The biaxial strain in the (0001) plane at which InAlN2 (P3m1) reaches a target density

Runs with PBE in GPAW 26.7.0 are used to determine the biaxial strain in the (0001) plane at which InAlN2 (P3m1) has a density of 5.197 g/cm³, within 0.010 g/cm³. The settings open to calculation are limited to -1.6, -0.8, 0, +0.8 and +1.6 %.

The initial calculation, at 0 %, returns 5.324 g/cm³. At this stage the result is too high. It is known that stretching a crystal usually lowers its density, so the search moved to +1.6 %, which gave 5.204 g/cm³. With 5.204 g/cm³ at +1.6 %, the target of 5.197 g/cm³ is reached. In total, two runs were made.